The goal is a mean nearest-neighbour distance of 2.1941 Å for Y2Sc2Al3N7 (R-3m), within 0.0020 Å. We vary the shear strain between [1-100] and [0001] and calculate each setting with PBE in Quantum ESPRESSO. We pick the answer from 0, +1.8, +3.6 and +5.4 %, because those are the only settings we can run.

Starting at +5.4 %, we obtain 2.1730 Å.

Our first run sits at an extreme setting, and its value comes out too low. Only settings on one side remain, so we try +1.8 % next, which gives 2.1932 Å.

That is within the tolerance, so no further runs are needed.